Question: which of 16 crystals that contain aluminium has a Young's modulus of 346 GPa, within 10 GPa? The Young's modulus is calculated one candidate at a time with PBEsol in VASP 6.6.1.

Known volumes per atom of the candidates, from earlier calculations:

| candidate | structure | volume per atom (Å³) |
|---|---|---|
| AlGa3As2N2 | P-4m2 | 15.880 |
| Al2CS | I-42d | 15.186 |
| CaAl2S4 | I-4 | 22.004 |
| LaAl3Pd2 | P6/mmm | 18.208 |
| Al3GaO6 | R3 | 8.845 |
| Sc3AlN4 | C2/m | 10.524 |
| Na2AlGaO4 | C2/m | 9.923 |
| Al6Sb2AsP3 | C2 | 23.550 |
| Al2Ga2SbAs3 | Pmm2 | 24.247 |
| ZnAlAsSe | R3m | 22.647 |
| Lu2MgAl | Heusler | 22.436 |
| AlIn5As3P3 | P3m1 | 25.869 |
| AlIn2As3 | Imm2 | 26.272 |
| AlAgTe2 | I-42d | 29.904 |
| Al2GaBN4 | Pmm2 | 9.425 |
| Sr2AlBiO6 | P4/mmm | 12.922 |

In earlier results for crystals that contain aluminium, volume per atom and Young's modulus mostly move in opposite directions: a larger volume per atom goes with a lower Young's modulus. The next candidate is chosen on that basis.

The search starts at CaAl2S4, which gives a Young's modulus of 47 GPa. Too low. Al3GaO6, whose volume per atom is 8.845 Å³, is smaller in volume per atom and gives 342 GPa. This crystal is the one that was looked for, and the search ends.